An effective electron mass of 0.137 mₑ, within 0.030 mₑ, is the target for a search among 13 crystals of space group Cm. Each candidate is calculated in turn with PBE in VASP.

Values of minimum direct gap from earlier calculations are available for all candidates. They are given below.

\begin{tabular}{lr}
\hline
candidate & minimum direct gap (eV) \\
\hline
HfSi4C5 & 1.49 \\
Al2GaIn3N6 & 0.80 \\
Al2InSb2As & 0.38 \\
K4P3Cl3 & 1.94 \\
AlGa7As5P3 & 0.74 \\
CdSn5O6 & 1.34 \\
Sc3Al3Ga2N8 & 1.63 \\
Zn3SeS2 & 1.62 \\
Hf2Pt2SeS7 & 0.83 \\
Al8GaInAs10 & 1.19 \\
YAl2Ga4InN8 & 1.82 \\
Al3BP4 & 0.83 \\
Lu3GaO6 & 2.98 \\
\hline
\end{tabular}

Earlier results for crystals of space group Cm show that those with a larger minimum direct gap mostly have a larger effective electron mass. For crystals of space group Cm, this is used to guide the choice. The search starts with YAl2Ga4InN8, which gives 0.199 mₑ. A smaller minimum direct gap is sought because the last value is too high. The candidate Sc3Al3Ga2N8 (1.63 eV) is taken and gives 0.716 mₑ. For Sc3Al3Ga2N8, the result departs from the target, against the expected tendency. This shows that more than the minimum direct gap is involved. The search proceeds. With the result too high, AlGa7As5P3 is calculated next, as its minimum direct gap of 0.74 eV is smaller. The value obtained is 0.054 mₑ. A larger minimum direct gap is sought because the last value is too low. The candidate Hf2Pt2SeS7 (0.83 eV) is taken and gives 0.445 mₑ. As the last value lies above the target, Al2GaIn3N6, with a smaller minimum direct gap of 0.80 eV, follows. It yields 0.122 mₑ. The target is met by Al2GaIn3N6, at 0.122 mₑ, after five runs.